Which biaxial strain in the (10-10) plane brings the band gap of Y2ScInN4 (R-3m) to 0.844 eV within 0.007 eV? PBE runs in VASP 6.6.1 decide it. Only 0, +1, +2 and +3 % are available as settings.

At +3 % the result is 0.714 eV. Too low at the first run, which used the outermost setting. The next run therefore uses +2 % and gives 0.758 eV. By a linear estimate the target lies at about 0.0 %. Next run at 0 %, the nearest setting: 0.848 eV. That meets the target of 0.844 eV within tolerance after three runs. Search complete.

Each run made so far appears below, in the order it was made.

```
strain (%),band gap (eV)
3,0.714
2,0.758
0,0.848
```